### Solving for the pressure at which CaSnO3 (R3m) reaches a target band gap

The pressure is varied for CaSnO3 (R3m). The aim is a band gap of 4.8 eV, with a tolerance of 0.1 eV. GPAW computes each run with HSE06@PBE. A separate relaxation with LDA gave the crystal structures. The available settings are 0, 4, 8 and 16 GPa. No others can be used.

The first run is at 8 GPa. It gives 4.3 eV.

This is too low. One run does not show which way to go. A second run at 0 GPa gives 3.6 eV.

Draw a straight line through the last two points. It meets the target near 13.7 GPa. At 16 GPa, the closest setting, we get 4.9 eV.

The target of 4.8 eV is met within the tolerance. The search stops here.

All runs from the steps above are collected below in the order in which they were made.

| pressure (GPa) | band gap (eV) |
|---|---|
| 8 | 4.3 |
| 0 | 3.6 |
| 16 | 4.9 |